Runs with SevenNet-l3i5+D3(BJ) in SevenNet 0.13.0 determine at which share of Cl replaced by Br the density of YTaCl8 (P2) equals 3.22 g/cm³, within 0.07 g/cm³. We can run calculations only at 0, 37.5, 50, 87.5 and 100 %.

Starting at 100 %, the calculation gives 4.65 g/cm³. Because the first run already sits at an extreme setting and its value is too high, the search can only move in one direction. The next run takes 50 % and yields 3.94 g/cm³. Since the last step did not go far enough, the next run lies beyond it, at 37.5 %, and gives 3.75 g/cm³. From a linear estimate on the last two points, the target lies at about 3 %. The run at the nearest setting, 0 %, gives 3.26 g/cm³. That is within the tolerance, which ends the search after four runs.